## Screening of crystals of space group I-42d for a target band gap

Calculations with AM05 in VASP are used to find, among 10 crystals of space group I-42d, a crystal whose band gap equals 1.396 eV to within 0.080 eV. Only one candidate is calculated at a time. The mean nearest-neighbour distance of each candidate, known from earlier calculations, is listed in the following table.

```
candidate  mean nearest-neighbour distance (Å)
AlAgSe2                                  2.461
SnSe2                                    2.550
AlAgTe2                                  2.670
MgSiAs2                                  2.427
MgSiP2                                   2.323
Ga2GeSe                                  2.458
AlAgS2                                   2.329
CdGeAs2                                  2.502
SiSnAs2                                  2.498
LiAlS2                                   2.308
```

Among crystals of space group I-42d, earlier results indicate that the band gap is mostly smaller where the mean nearest-neighbour distance is larger. This trend was used in selecting candidates.

The calculation for AlAgTe2, chosen as the first candidate, gives 1.127 eV. This result is too low, so a crystal with a smaller mean nearest-neighbour distance is taken next: SnSe2, with a mean nearest-neighbour distance of 2.550 Å. It gives 1.382 eV. With 1.382 eV, the value for SnSe2 lies within the tolerance of the target of 1.396 eV, and the search is concluded.